I looked for the strain along [1-100] under uniaxial stress at which the minimum direct gap of InBO3 (R-3c) hits 5.121 eV (tolerance 0.009 eV), using HSE06@PBE in GPAW 26.7.0. The structures were relaxed with r2SCAN beforehand. Runs are only available at -2, -1, 0, +1 and +2 %.

At +2 % the result is 5.000 eV. Since the starting run used an extreme setting and fell short, everything left lies on one side of it. 0 % is next and gives 5.121 eV. This is within the tolerance, and the search is done.